The question is which of 12 crystals that contain aluminium reaches a formation energy of -0.346 eV/atom within 0.050 eV/atom. Calculations with r2SCAN in GPAW address one candidate at a time.

For each candidate, the mean nearest-neighbour distance is already available from earlier calculations. Values are listed below.

| candidate | mean nearest-neighbour distance (Å) |
|---|---|
| Al2InAsP2 (Cm) | 2.4108 |
| Al2InAs3 (P3m1) | 2.4827 |
| Ti3NbAl12 (Im-3m) | 2.7883 |
| GaAl3N4 (Pm-3m) | 2.0513 |
| MgAlAu2 (P6_3/mmc) | 2.7017 |
| BaZrAl2O6 (R32) | 2.0011 |
| ZrHfAlN3 (P3m1) | 2.1520 |
| Al2BN3 (P6_3mc) | 1.7195 |
| Al5Mo (P6_322) | 2.7393 |
| AlAuTe2 (I-42d) | 2.6672 |
| Al2Rh (P4/mmm) | 2.5430 |
| Zn2AlAgS4 (I-42m) | 2.3144 |

Among crystals that contain aluminium, a larger mean nearest-neighbour distance mostly goes with a higher formation energy, according to earlier results. The search uses this. The search begins with GaAl3N4, which gives -1.088 eV/atom. Below target. Zn2AlAgS4, whose mean nearest-neighbour distance is larger at 2.3144 Å, gives -0.955 eV/atom. The value is too low. Al2Rh, with a larger mean nearest-neighbour distance of 2.5430 Å, comes next and gives -0.746 eV/atom. That is too low. Next comes a crystal with a larger mean nearest-neighbour distance: MgAlAu2, at 2.7017 Å. It gives -0.537 eV/atom. Below target. Ti3NbAl12, whose mean nearest-neighbour distance is larger at 2.7883 Å, gives -0.389 eV/atom. This crystal satisfies the search for -0.346 eV/atom. Total: five runs.